To find the strain along [1-100] under uniaxial stress at which MnSe (NiAs type) has a transverse strain of -0.062 % within 0.020 %, runs at several settings are calculated with PET-OMat-S in UPET. Calculations are available only at -1, -0.5, +0.5 and +1 %.

At +1 %, the first calculation gives -0.145 %.

So far the value is too low. It is known that a crystal that is stretched in one direction usually shrinks across it, and this points to +0.5 % as the next setting. The calculation there gives -0.067 %. The search ends at +0.5 %, where the value of -0.067 % meets the target, after two runs.